The goal here is to find the biaxial strain in the (0001) plane at which WSeS (P-6m2) has a minimum direct gap of 0.86 eV, within 0.01 eV. We answer this with r2SCAN+D3(BJ), using VASP. Keep in mind that the settings are fixed in advance. Only -1, -0.5, 0, +0.5 and +1 % can be used.

The search begins with a run at +0.5 %, which gives 0.93 eV.

The value is above the target. With only one run, the direction is not yet known, so we try +1 % next, which gives 0.86 eV. That is close enough to 0.86 eV, and no further runs are needed.